The aim here is to find the pressure at which Ca (fcc) has a volume per atom of 40.011 Å³, within 0.300 Å³. The calculations use PBE in GPAW. The available runs cover 0, 1, 2 and 4 GPa, and nothing in between or beyond.

The search begins at 0 GPa, with a result of 42.200 Å³. So far the result is too high. We know that pressure lowers the volume per atom, so the search moves to 1 GPa. That run gives 40.046 Å³. This is close enough to the target of 40.011 Å³, and the search ends after two runs.